### CoSnO3 (R-3): the strain along [0001] under uniaxial stress that gives the wanted volume per atom

The aim is a volume per atom of 11.126 Å³ for CoSnO3 (R-3), within 0.007 Å³. The strain along [0001] under uniaxial stress required is searched for with PBEsol in VASP 6.6.1. No settings other than -3, -2, -1 and 0 % were considered in the runs.

The search is started at -3 %, which gives 11.080 Å³. It is known that stretching a crystal usually gives it more volume. As the current value is too low, -1 % is run next and gives 11.169 Å³. The target is estimated at about -2.0 % by a straight line through the last two points. A run at -2 %, the nearest available setting, gives 11.125 Å³. The target is thus met within the tolerance after three runs.

Each run described above is listed in the table, in order of execution.

| strain (%) | volume per atom (Å³) |
|---|---|
| -3 | 11.080 |
| -1 | 11.169 |
| -2 | 11.125 |